Which of 11 films with (010) faces has an ionisation energy of 5.421 eV, within 0.100 eV? We calculate ionisation energy for one candidate at a time, at the HSE06@PBE level with GPAW. Prior to these calculations, the geometries were relaxed using PBE.

From earlier calculations, the band gap of every candidate is already known and is given in the following table.

```
candidate            crystal structure                    film  band gap (eV)
GeSnO4(010)                   P2_12_12                  10.2 Å          2.938
Al5Ga5In5As9P6(010)                  –  10 Å, P at the surface          1.451
AlIn3P4(010)                        Cm                   4.1 Å          2.598
Mg3Zn3Se5S(010)                     Cm                  18.5 Å          2.883
Zn4Te2SeS(010)                      Cm                  10.4 Å          2.589
BaCl2(010)                        Pnma                   9.4 Å          6.338
ZnCdHgTe3(010)                       –  9 Å, Te at the surface          1.720
GaAlN2(010)                         Cm                   7.9 Å          3.325
Ge2Sn2Te3Se(010)                    Cm                   4.3 Å          1.219
MgZn3O4(010)                      Amm2                  11.9 Å          0.203
ZnSiN2(010)                     Pna2_1                  15.8 Å          3.935
```

Within films with (010) faces, previous results link a larger band gap mostly to a higher ionisation energy. The next candidate is chosen with this in mind. We begin with GaAlN2(010), obtaining 6.591 eV. Next is ZnCdHgTe3(010), whose band gap of 1.720 eV is smaller. Its result is 5.552 eV. Linear estimation from the latest pair suggests a band gap near 1.518 eV, so Al5Ga5In5As9P6(010) (1.451 eV) is next, yielding 5.477 eV. This crystal is the one sought, and the search ends after three runs.